# A search of crystals of space group C2 that contain oxygen for a given band gap

Task: find which of 12 crystals of space group C2 that contain oxygen has a band gap of 6.8 eV, within 0.1 eV. Band gap is calculated one candidate at a time with r2SCAN in VASP. Structural relaxation was done separately, with PBE, before these runs. The candidates, with their known mean atomic mass:

| candidate | mean atomic mass (u) |
|---|---|
| Si2SnCO8 | 26.24 |
| Mg2Se3C2O3 | 35.75 |
| Sn2CO6 | 38.38 |
| Ca2WMoO8 | 40.66 |
| Si3SnO8 | 27.58 |
| Cs2BiAsO4 | 76.71 |
| TiSi3O8 | 21.68 |
| CdSi2GeO7 | 32.11 |
| Si2CO6 | 18.24 |
| Cs2BiPO4 | 71.22 |
| Cs2BiSbO4 | 82.57 |
| Mg2Te3C2O3 | 50.34 |

The choice is guided by earlier results for crystals of space group C2 that contain oxygen: where the mean atomic mass is higher, the band gap is mostly smaller. Starting with Cs2BiPO4, the calculated band gap is 2.2 eV. The value is too low. Si2CO6, whose mean atomic mass is lower at 18.24 u, gives 6.8 eV. The result lies within the tolerance, so the search stops at this crystal.